The biaxial strain in the (0001) plane at which the volume per atom of Zr6TiN7 (R-3m) reaches 11.466 Å³, within 0.009 Å³, was determined by calculations with LDA in VASP. No runs can be made at settings other than 0, +0.5, +1 and +1.5 %.

First, a run at 0 % was made, giving 11.274 Å³. Because the result so far was too low and stretching a crystal usually gives it more volume, +1 % was chosen next. It gave 11.401 Å³. A straight line through the last two results gives about +1.51 % for the target. The nearest available setting is +1.5 %, which gave 11.463 Å³. This agrees with the target of 11.466 Å³ within the tolerance. In total, three runs were made.